It is to be determined which of 14 crystals of space group R-3 reaches a minimum direct gap of 2.8 eV, with a tolerance of 0.2 eV. The calculations are run one candidate at a time in VASP 6.6.1, with r2SCAN. All structures had been relaxed beforehand, with PBEsol.

Known values of mean atomic mass for all candidates are given in the following table.

| candidate | mean atomic mass (u) |
|---|---|
| CdSnO3 | 56 |
| BaSnF6 | 46 |
| CaMnO3 | 29 |
| SnPbB2O6 | 44 |
| Sr2TaBiO6 | 66 |
| MgSnO3 | 38 |
| Bi2TeO6 | 71 |
| MgSnB2O6 | 26 |
| HfCdB2O6 | 41 |
| MgSiO3 | 20 |
| La2TeO6 | 56 |
| Ag6TeO6 | 67 |
| MgTiBi2O6 | 59 |
| MgGeO3 | 29 |

Among crystals of space group R-3, a higher mean atomic mass has mostly been found together with a smaller minimum direct gap in earlier results. The choice of the next candidate was guided by this. The search is started with Ag6TeO6. Its minimum direct gap is found to be 1.0 eV. Since the value is too low, a lower mean atomic mass is looked for. BaSnF6 (46 u) is chosen and gives 6.7 eV. Fitting a straight line to the last two results gives a mean atomic mass of about 60 u. So MgTiBi2O6 is next, at 59 u. Its result is 2.9 eV. Since the result lies within the tolerance of the target, the search among the crystals is ended here, after three runs.